Goal: find which of 16 crystals of space group R3m comes to an effective electron mass of 0.38 mₑ, within 0.01 mₑ. I ran PBE in ABINIT 10.8.3, one candidate after another.

The minimum direct gap of each candidate is already known from earlier calculations, and I list it in the table below.

```
candidate   minimum direct gap (eV)
Al3Ga2As5                       0.9
AlGa2In2P5                      0.8
MgSiN2                          1.5
AlGa3As2P2                      1.0
Al2SbP                          0.4
B2PN                            1.4
SiSnC2                          2.1
NaAsSeS                         1.6
GaInCdO4                        0.6
ScZnGaO4                        2.3
LiGaS2                          1.6
Ga2CS                           1.2
Al5As3P2                        2.0
NaLiBrCl                        4.5
NaPSeS                          1.2
Al4AsP3                         2.3
```

Among crystals of space group R3m, a larger minimum direct gap has mostly gone with a larger effective electron mass in earlier results, so I let that guide which candidate to try. The first candidate is GaInCdO4, and its effective electron mass comes out as 0.13 mₑ. Too low. I moved to Al4AsP3, whose minimum direct gap is larger at 2.3 eV, and got 0.33 mₑ. To bring the value up I chose NaLiBrCl, with a larger minimum direct gap (4.5 eV). It gives 0.39 mₑ. That matches the target of 0.38 mₑ within the tolerance, so this crystal is the one, found after three runs.